## Target transverse speed of sound within a set of crystals that contain tin

This report tracks a search among 9 crystals that contain tin for a transverse speed of sound of 2.964 km/s within 0.040 km/s, using PW91 in SIESTA 5.4.2, one candidate per run.

Earlier calculations have already provided the mean nearest-neighbour distance of every candidate:

| candidate | mean nearest-neighbour distance (Å) |
|---|---|
| SiSn (zinc blende) | 2.641 |
| SiSn (wurtzite) | 2.637 |
| SnO (rock salt) | 2.571 |
| SiSn (P3m1) | 2.552 |
| CuAg5Sn2 (Pmm2) | 2.922 |
| MgSnN2 (R3m) | 2.082 |
| Ba2SnPbO6 (P4/mmm) | 2.295 |
| Sr2NbSnO6 (P4/mmm) | 2.209 |
| SnSe (rock salt) | 3.053 |

The choice is guided by earlier results for crystals that contain tin: there, a larger mean nearest-neighbour distance mostly means a lower transverse speed of sound.

Starting with MgSnN2, we obtain a transverse speed of sound of 3.314 km/s. This is too high, so next is a crystal with a larger mean nearest-neighbour distance: Ba2SnPbO6, with 2.295 Å. It gives 3.174 km/s. The last two results, joined by a straight line, point to a mean nearest-neighbour distance near 2.614 Å. Among those left, SiSn (wurtzite) at 2.637 Å is closest, and it gives 2.902 km/s. A straight line through the last two results puts the target at a mean nearest-neighbour distance of about 2.559 Å. Of the remaining candidates, SiSn (P3m1) comes nearest (2.552 Å) and gives 2.944 km/s. This crystal fits the target within tolerance, so the search stops here.